# Looking through crystals that contain sulfur for a given volume per atom

Among 13 crystals that contain sulfur, we want the one that reaches a volume per atom of 23.8 Å³, within 0.4 Å³. We compute the volume per atom with r2SCAN in VASP, one crystal after another.

We start with what we have, the mean atomic mass of every candidate:

\begin{tabular}{lrr}
\hline
candidate & structure & mean atomic mass (u) \\
\hline
NbRe3Te4S4 & R3m & 108 \\
Zn2SeS & R-3m & 60 \\
V3Cu2TeS6 & P-62m & 50 \\
Zn2SeS & P4/nmm & 60 \\
Sn5Se3S2 & C2/m & 89 \\
Rb2Y2S3O & Pm & 58 \\
Cu4SeS & Amm2 & 61 \\
MgZn3S4 & Pm & 44 \\
Ba2SrSO6 & Fm-3m & 49 \\
SnPb3Te2S2 & P4/mmm & 132 \\
MgCd2CuS4 & P3m1 & 55 \\
Na4ZnCdS4 & I222 & 40 \\
Cd6TeS5 & P31m & 80 \\
\hline
\end{tabular}

For crystals that contain sulfur, earlier results tell us something useful: when the mean atomic mass is higher, the volume per atom is mostly larger too. So we let the mean atomic mass steer the search. First up is Ba2SrSO6. It comes out at 13.7 Å³. The result is below the target, so we go for a higher mean atomic mass. With NbRe3Te4S4, at 108 u, we get 22.4 Å³. That is too low, so we pick a crystal with a higher mean atomic mass: SnPb3Te2S2, at 132 u, which gives 30.6 Å³. Here the search comes up empty. The rule and the data so far tell us to look for a mean atomic mass between 108 u and 132 u. We go through the remaining candidates, and none of them lies there. Of all the results, the value for NbRe3Te4S4, 22.4 Å³, comes nearest.